## Biaxial strain in the (0001) plane needed for a given volume per atom in SiGeO4 (P321)

At what biaxial strain in the (0001) plane is the volume per atom of SiGeO4 (P321) equal to 16.9 Å³, within 0.1 Å³? PBE calculations in GPAW 26.7.0 give the answer. The available settings are -2.4, -1.6, -0.8 and 0 %, and no others can be run.

At 0 % the result is 17.3 Å³.

The value so far is too high. Since stretching a crystal usually gives it more volume, the next setting is −1.6 %. It gives 16.9 Å³. The result lies within the tolerance, so no further run is needed.